Search over biaxial strain in the (0001) plane for the target in-plane stress of ZrPCl (P3m1)

Target: an in-plane stress of -1.08 GPa for ZrPCl (P3m1), tolerance 0.20 GPa. Variable: biaxial strain in the (0001) plane. Calculations: LDA in CP2K. Only the settings -1.6, -0.8, +0.8 and +1.6 % can be run.

A first calculation at -1.6 % returns -2.33 GPa.

Value so far: too low. Known behaviour: more stretching needs more tensile stress. Next setting: +0.8 %, result 1.06 GPa.

From a straight line through the two latest results, the target falls at roughly -0.72 %. The closest available setting is -0.8 %. It yields -1.13 GPa.

The target of -1.08 GPa is met within tolerance, and the search stops here.